### Worked example: the biaxial strain in the (0001) plane at which CuH (wurtzite) reaches a given volume per atom

For CuH (wurtzite) we seek the biaxial strain in the (0001) plane that brings its volume per atom to 7.87 Å³, allowing a tolerance of 0.01 Å³. The calculations are run with PBEsol in GPAW. Runs are available at -2.4, -1.2, 0, +1.2 and +2.4 % only, so the answer must be sought among these settings.

A first calculation at -2.4 % yields 7.65 Å³. As the current value is too low and stretching a crystal usually gives it more volume, the search moves to -1.2 %. This gives 7.72 Å³. The straight line through the last pair of points crosses the target at about +1.4 %, so the next run is at +1.2 %, the nearest setting. It yields 7.87 Å³. This lies within the tolerance, so we are finished after three runs.